# Finding a crystal with a chosen band gap among crystals of space group Fm-3m

Calculations with PBE in ABINIT are used to find, among 10 crystals of space group Fm-3m, one whose band gap is 2.41 eV within 0.09 eV. Candidates are taken one at a time. Each structure had first been relaxed with PBEsol. Known values of mean atomic mass for the candidates are as follows.

| candidate | mean atomic mass (u) |
|---|---|
| Ca6SnO8 | 32 |
| In6I3N | 108 |
| K2InAgCl6 | 51 |
| Ti2SnPbO6 | 52 |
| K3Bi | 82 |
| Ca3In | 59 |
| K3Sb | 60 |
| K2TaNbO6 | 45 |
| Li2TaNbO6 | 38 |
| K2TlAgF6 | 50 |

The choice is guided by earlier results for crystals of space group Fm-3m: within that group, those with a higher mean atomic mass mostly show a smaller band gap.

The search starts with Ti2SnPbO6, which gives 1.30 eV. That falls short, so the next candidate is Ca6SnO8, with a lower mean atomic mass of 32 u. The calculation gives 3.35 eV. Joining the last two results by a straight line gives a mean atomic mass of about 41 u for the target. Li2TaNbO6, with 38 u, is the closest of those remaining and gives 2.06 eV. The search was closed after three runs without a match. On the results so far and the rule guiding the search, the crystal sought should have a mean atomic mass between 32 u and 38 u, yet none of the untried candidates falls within that interval. The closest value found was that of Li2TaNbO6, at 2.06 eV.